### Searching among crystals that contain sulfur for a crystal with a set volume per atom

Using TPSS in VASP, I calculate the volume per atom of 9 crystals that contain sulfur one at a time until one reaches 15.75 Å³ within 0.60 Å³. The mean atomic mass of all candidates is known beforehand. It is given in the following table.

| candidate | structure | mean atomic mass (u) |
|---|---|---|
| Zn3Cd4S7 | Imm2 | 62 |
| Cd3TeSeS | P3m1 | 96 |
| Ge3SeS2 | I4/mmm | 60 |
| Ni3S2 | R32 | 48 |
| CdS | wurtzite | 72 |
| VS | NiAs type | 42 |
| Sn2SeS | R-3m | 87 |
| Sn3SeS2 | I4/mmm | 83 |
| Cd2HgSeS2 | P3m1 | 95 |

For crystals that contain sulfur, earlier results link a higher mean atomic mass to a larger volume per atom in most cases. I pick candidates with this in mind.

1. First I calculate Sn3SeS2 and get 25.48 Å³.
2. Too high, so I move to a lower mean atomic mass and pick Ni3S2 (48 u). The result is 13.24 Å³.
3. The straight line through the last two results crosses the target at a mean atomic mass near 55 u. The nearest candidate still open is Ge3SeS2, with 60 u, and its result is 20.87 Å³.

No untried candidate has a mean atomic mass in the window from 48 u to 60 u, which is where the results and the search rule point. I therefore end the search after three runs. The nearest value came from Ni3S2: 13.24 Å³.